Which of the crystals of three elements has the isotopically pure lattice thermal conductivity at 300 K we need

My goal was to find, among 15 crystals of three elements, one whose isotopically pure lattice thermal conductivity at 300 K comes to 10.4 W/(m K) within 0.9 W/(m K). I ran r2SCAN calculations in the unnamed plane-wave code for one candidate at a time.

Here is the transverse speed of sound for each candidate, taken from earlier calculations:

| candidate | structure | transverse speed of sound (km/s) |
|---|---|---|
| CuInS2 | P-4m2 | 2.393 |
| CaWO4 | I4_1/a | 2.505 |
| ZnCdO2 | P3m1 | 1.993 |
| ScInO3 | R32 | 3.660 |
| KTaO3 | cubic perovskite | 4.395 |
| BaWO4 | I4_1/a | 2.037 |
| Zr2N2O | I4/mmm | 3.098 |
| MgHg4S5 | I-4m2 | 1.557 |
| AlCuSe2 | I-42d | 2.570 |
| Cu2GeTe3 | Imm2 | 2.047 |
| GaAgTe2 | I-42d | 1.747 |
| ZrHf3O8 | P2/m | 3.582 |
| Ga2InN3 | Imm2 | 3.692 |
| LiAlO2 | P4_12_12 | 4.556 |
| Cd2HgS3 | P3m1 | 1.696 |

The choice was guided by earlier results on crystals of three elements: those with a higher transverse speed of sound mostly also have a higher isotopically pure lattice thermal conductivity at 300 K. The first candidate was GaAgTe2. Its isotopically pure lattice thermal conductivity at 300 K is 2.0 W/(m K). As the last result was too low, the search moved to a higher transverse speed of sound and took Cu2GeTe3 (2.047 km/s), giving 9.4 W/(m K). That was too low. I tried CuInS2 next, with a transverse speed of sound of 2.393 km/s, which is higher, and found 10.1 W/(m K). So this is the crystal I was looking for, and I stopped after three runs.